A screen of crystals of space group P2_1/m for a chosen band gap

The question was which of 10 crystals of space group P2_1/m had a band gap of 3.941 eV, within 0.100 eV. We calculated the band gap one candidate at a time, with r2SCAN in VASP. A prior relaxation with PBEsol supplied the crystal structures.

The mean atomic mass did not need calculating. It was known for all candidates, as follows.

```
candidate	mean atomic mass (u)
K2SiSnCO7	29
Ir2SiGe	121
Co2PdPt	105
ZrTiO4	34
MnRuP2	54
SbSI	94
ZrSi2N4	29
ZrTiS4	45
ZrTiSe4	76
NiRuGe2	76
```

Earlier results for crystals of space group P2_1/m showed a pattern. Those with a higher mean atomic mass mostly had a smaller band gap. This guided the choice.

We started with ZrTiO4. It gave 3.276 eV. Too low. The next candidate needed a lower mean atomic mass. K2SiSnCO7 had 29 u and gave 3.950 eV. This was the crystal we were looking for. The search stopped.